## Search for the strain along [0001] under uniaxial stress that gives W3Mo5N8 (P3m1) a target mean nearest-neighbour distance

The question is at which strain along [0001] under uniaxial stress the mean nearest-neighbour distance of W3Mo5N8 (P3m1) reaches 2.1703 Å, within 0.0006 Å. Calculations with PET-OMat-S in UPET answer it. No runs can be made at settings other than 0, +0.8, +1.6 and +2.4 %.

The search starts at 0 %. The result is 2.1623 Å. Status: the value is too low. Known relation: stretching a crystal usually moves its atoms apart. Next setting: +1.6 %. Result: 2.1707 Å. The target of 2.1703 Å is met within the tolerance. The search stops here. Interpolation between the runs places the exact value of 2.1703 Å at about +1.524 %.